## Screening crystals that contain aluminium for a target minimum direct gap

To find which of 14 crystals that contain aluminium reaches a minimum direct gap of 2.45 eV (within 0.10 eV), candidates were run one by one with LDA in SIESTA. All geometries come from an earlier relaxation with PBEsol. Listed below is the mean atomic mass of each candidate, known in advance.

```
candidate,structure,mean atomic mass (u)
AlGaInAs3,P3m1,72.7
AlInSn2O6,R3,47.5
GaAl3N4,Pm,25.8
ScAlInN3,I4mm,38.1
AlGa2N3,P3m1,34.7
Al3Ga3In2N8,Pm,39.5
Al2SiGeO7,Cm,24.2
ScAl3Ga2N6,Cm,29.1
InAlN2,R-3m,42.5
AlB2SbP2,I-4m2,38.7
TaAlO4,C2/m,45.3
AlBAsN,R3m,31.7
AlGa2SbP2,I-4m2,58.4
AlIn2N3,R3,49.8
```

Guided by earlier results for crystals that contain aluminium, where a higher mean atomic mass mostly came with a smaller minimum direct gap, the search picks candidates accordingly.

Starting with Al3Ga3In2N8 gives a minimum direct gap of 1.61 eV. Too low. Moving to a lower mean atomic mass, the next candidate is ScAl3Ga2N6 (29.1 u), which gives 3.31 eV. The next choice follows a straight line through the last two results, which reaches the target at a mean atomic mass near 34.4 u. Nearest remaining is AlGa2N3 (34.7 u), with 2.48 eV. This is the crystal the search was looking for, so it ends here.